Question: which of 15 crystals that contain bismuth has a minimum direct gap of 1.55 eV, within 0.10 eV? The minimum direct gap is calculated with r2SCAN+D4 in VASP, one candidate at a time.

Table: formation energy for each candidate, from earlier calculations.

| candidate | structure | formation energy (eV/atom) |
|---|---|---|
| Bi2Sb2Te3Se3 | C2/m | -0.2756 |
| InBiSe3 | R3m | -0.5500 |
| InBiTe3 | R3m | -0.3202 |
| LiBiO2 | P4mm | -1.5949 |
| BiSbTe2S | R3m | -0.2119 |
| BiSCl | Pnma | -0.8426 |
| BiSbSe3 | R3m | -0.3496 |
| BiS2 | C2/m | -0.4265 |
| Mg3Bi2S2Cl8 | C2/m | -1.4123 |
| Bi2O3 | Fd-3m | -1.3243 |
| Cd3Bi2S2Cl8 | C2/m | -1.0949 |
| BiSbTe3 | R3m | -0.1986 |
| InBiS3 | R3m | -0.6248 |
| Zn3Bi2S2Cl8 | C2/m | -1.0873 |
| Hg3Bi2S2Cl8 | C2/m | -0.9186 |

For crystals that contain bismuth, a higher formation energy has mostly gone with a smaller minimum direct gap in earlier results, and the choice follows this.

BiSbSe3 is calculated first and gives 0.43 eV.

Since the value is too low, the next candidate has a lower formation energy: BiSCl, with -0.8426 eV/atom. Result: 2.28 eV.

Linear estimate from the last two results: formation energy about -0.6481 eV/atom. The nearest remaining candidate, InBiS3 at -0.6248 eV/atom, gives 1.54 eV.

That is the crystal we were looking for, found after three runs.